**Selection from crystals of space group P6_3/mmc by density**

Target: a density of 4.4 g/cm³ within 0.3 g/cm³, among 10 crystals of space group P6_3/mmc. Each candidate was calculated individually with PET-OMat-S using UPET 0.3.1.

For all candidates, the mean atomic mass is already known and is given in the following table.

```
candidate	mean atomic mass (u)
Al3Ag	47.2
CaLi2	18.0
NiRuGe	77.5
Ru3W	121.8
Cu	63.5
MnInPt	121.6
Ni2Ge	63.3
Al3Ir	68.3
CeNiAs	91.2
LiTaF3	49.0
```

Among crystals of space group P6_3/mmc, a higher mean atomic mass has mostly gone with a higher density in earlier results, and the selection was made accordingly. First, CaLi2 was calculated. The result is 1.1 g/cm³. Too low. Moving to a higher mean atomic mass, the next candidate is Al3Ag (47.2 u), which yields 4.2 g/cm³. With this result within the tolerance, the search is complete. It required two runs.